This search looked for the pressure at which NaCl (rock salt) had a band gap of 5.33 eV, within 0.04 eV. All runs used PBEsol in GPAW 26.7.0. Calculations were possible only at 0, 2, 4, 6 and 8 GPa, so the search was restricted to these settings.

Starting at 6 GPa, the calculation returned 5.71 eV.

Because the value was too high and one run could not tell the direction, the next run was placed at 4 GPa. It gave 5.52 eV.

The last two runs, joined by a straight line, pointed to about 2.0 GPa. The next run was therefore made at 2 GPa, the nearest available setting, and gave 5.30 eV.

This met the requirement, and no further runs were made.